## A numerical search through crystals of three elements for a wanted longitudinal speed of sound

Using MACE with MACE-MPA-0, I determine which of 11 crystals of three elements has a longitudinal speed of sound of 4.360 km/s, to within 0.080 km/s, by calculating one candidate after another. The table below lists the volume per atom of each candidate, taken from earlier calculations.

```
candidate  structure  volume per atom (Å³)
ZrHgS3          R-3c                 23.44
Ga4SbAs3       P-43m                 25.15
GePbO4          Cmmm                 12.14
LaYSb2          R-3m                 32.54
NbCo4Mo         C2/m                 12.76
MgNi3C         Pm-3m                 11.07
VIn3O6            R3                 12.47
Si9Sn2C           P3                 20.46
Pd4SiGe         C2/m                 15.16
Nb6SnPb         Pm-3                 19.16
RbOs2S6        Fd-3m                 23.52
```

Guide for the search: among crystals of three elements, earlier results show that a larger volume per atom mostly comes with a lower longitudinal speed of sound. I start with Pd4SiGe. Its longitudinal speed of sound comes out as 4.451 km/s. The last value is too high. I continue with Nb6SnPb, whose volume per atom of 19.16 Å³ is larger, and get 4.810 km/s. The result for Nb6SnPb moved away from the target, against the rule of thumb. The volume per atom is clearly not all that counts. I continue the search. With the result above the target, I go to a larger volume per atom and calculate RbOs2S6 (23.52 Å³). It gives 4.308 km/s. The result is close enough to 4.360 km/s, so this crystal is my answer.